The aim here is to find the share of Si replaced by Al at which HfTiSi4 (Amm2) has a lattice parameter b of 3.6091 Å, within 0.0060 Å. The calculations use PET-OMAD-S in UPET 0.3.1. Keep in mind that results exist only at 0, 5, 12.5 and 25 %.

The search begins at 5 %, with a result of 3.5979 Å.

The target is higher than that, but one point isn't enough to know which way to go. A run at 25 % gives 3.6597 Å.

Somewhere between 5 % and 25 % the target is reached. A run at 12.5 %, in that range, gives 3.6256 Å.

The results for 5 % and 12.5 % bracket the target of 3.6091 Å, and there is no setting between them. Neither is within the tolerance, so the search stops without a match. The nearest result is 3.5979 Å, from 5 %. Connecting the two results by a straight line, the target is met at about 8.0 %.

The table below lists every run from the text above, from first to last.

```
share replaced (%),b (Å)
5,3.5979
25,3.6597
12.5,3.6256
```